For La2TaNbO8 (C2), which share of La replaced by Y gives a lattice parameter c of 5.125 Å? Within 0.005 Å is close enough. Calculations with MACE-MPA-0 in MACE will tell. Bear in mind that the runs are limited to 0, 25, 50, 75 and 100 %.

The first run is at 25 %. It gives 5.200 Å. That is too high. One run cannot show which way to go, so we try a second setting, at 75 %. It gives 5.154 Å. Closer, but not there yet. Going further, to 100 %, gives 5.127 Å. That lies within the tolerance. The search is complete after three runs.